This section looks for a crystal among 13 crystals that contain aluminium whose minimum optical phonon frequency is 72.48 cm⁻¹, give or take 5.00 cm⁻¹. Candidates are calculated one by one with PBE in VASP 6.6.1. The table below summarizes what earlier calculations give for the bulk modulus of each candidate.

```
candidate,structure,bulk modulus (GPa)
Al4Sb3As,Amm2,53
Li2ZnAl,Heusler,39
Al2InN3,P3m1,163
ScAlN2,R3m,157
AlIn2As2N,I-4m2,71
Al2GaIn2As5,R3m,56
Sc3AlIn2N6,C2/m,186
Al2CuAg2,Immm,97
Al3Ga2InSb6,P31m,46
YAlO3,P6_3/mmc,171
Al4AsP3,R3m,79
AlFe2W,Heusler,241
GaAlSb2,R3m,47
```

Earlier results for crystals that contain aluminium show that those with a higher bulk modulus mostly have a higher minimum optical phonon frequency, which helps guide the choice here.

First up is Al3Ga2InSb6, which gives 40.53 cm⁻¹. The value falls short, so we move to Al2CuAg2, with a higher bulk modulus of 97 GPa, and obtain 73.50 cm⁻¹. This crystal fits the target of 72.48 cm⁻¹, which ends the search.